The target is a mean nearest-neighbour distance of 1.8728 Å for SiC (R3m), with a tolerance of 0.0010 Å. The setting varied is biaxial strain in the (0001) plane, and each point is calculated with PBE in VASP. No settings other than -1.6, -0.8, 0, +0.8 and +1.6 % can be run.

A first calculation at +0.8 % returns 1.9009 Å. The value so far is too high. Since stretching a crystal usually moves its atoms apart, the next run uses 0 %, which gives 1.8951 Å. The last step helped but fell short. The run at -0.8 %, further along, gives 1.8836 Å. A linear estimate from the last two points gives about -1.55 %. The closest setting available, -1.6 %, gives 1.8723 Å. That matches the target of 1.8728 Å within the tolerance, and the search stops here.